## Matching a target density within crystals of space group I4/mmm that contain bismuth

Using MACE-MPA-0 in MACE 0.3.16, the density was computed candidate by candidate to find, among 11 crystals of space group I4/mmm that contain bismuth, one at 8.268 g/cm³ within 0.200 g/cm³.

The following table contains the mean atomic mass of all candidates, which was known in advance.

\begin{tabular}{lr}
\hline
candidate & mean atomic mass (u) \\
\hline
SnBi4 & 190.9 \\
K5Sr2Bi3 & 99.8 \\
RbFe2Bi2 & 123.0 \\
Na2Sn5Bi & 106.1 \\
Na4Ta2NbBiO12 & 47.4 \\
SrFePbBi & 139.9 \\
BaRu2Bi2 & 151.5 \\
BaReBiSb & 163.6 \\
Bi4P & 173.4 \\
SrCdFeBi & 116.2 \\
Bi2SO2 & 96.4 \\
\hline
\end{tabular}

Earlier results for crystals of space group I4/mmm that contain bismuth showed that those with a higher mean atomic mass mostly had a higher density. This trend guided the choice of candidates. For Na2Sn5Bi, calculated first, the density came out as 6.476 g/cm³. To raise the result, we selected BaRu2Bi2, whose mean atomic mass of 151.5 u was higher, and obtained 9.862 g/cm³. Drawing a straight line through the last two results gave an estimated mean atomic mass of about 130.1 u. The closest remaining candidate was RbFe2Bi2, with 123.0 u, which gave 7.985 g/cm³. The value lay below the target, and the search moved to a higher mean atomic mass. The candidate SrFePbBi, with a mean atomic mass of 139.9 u, gave 8.200 g/cm³. The result met the target of 8.268 g/cm³ within the tolerance, and this crystal was taken as the one sought.